The shear modulus of crystals of 5 elements: a targeted search

The aim is to find, among 12 crystals of 5 elements, a crystal whose shear modulus is 30 GPa to within 3 GPa. Candidates were calculated one after another using MACE-MPA-0+D3(BJ) in MACE.

Earlier calculations provide the formation energy for every candidate, as given in the following table.

\begin{tabular}{lr}
\hline
candidate & formation energy (eV/atom) \\
\hline
BaSrZrTiO6 (F-43m) & -3.396 \\
Sc8Al2GaInN12 (P-1) & -1.610 \\
Hf4As2BrClO4 (P1) & -2.310 \\
BaSrZrTiO6 (Pmmm) & -3.383 \\
Bi2Sb6Te6SeS5 (Pm) & -0.260 \\
MgSc3HfIn3O12 (C2) & -2.740 \\
ScZn2Al2InO8 (C2/m) & -2.557 \\
AlIn7Te2Se3S3 (P3m1) & -0.476 \\
ZrHf2TiBr4N4 (Fmm2) & -1.781 \\
ZnCd3TeSe2S (Cm) & -0.548 \\
Ba2Sr2Zr3HfO12 (P-1) & -3.505 \\
Rb2CdSeSO6 (R-3m) & -1.625 \\
\hline
\end{tabular}

In earlier results for crystals of 5 elements, crystals with a higher formation energy have mostly shown a lower shear modulus. This observation is used to choose among the candidates.

The search begins with Rb2CdSeSO6, which gives 20 GPa. To raise the result, a candidate with a lower formation energy is needed. ZrHf2TiBr4N4, at -1.781 eV/atom, gives 30 GPa. This is the crystal that was looked for, and the search concludes after two runs.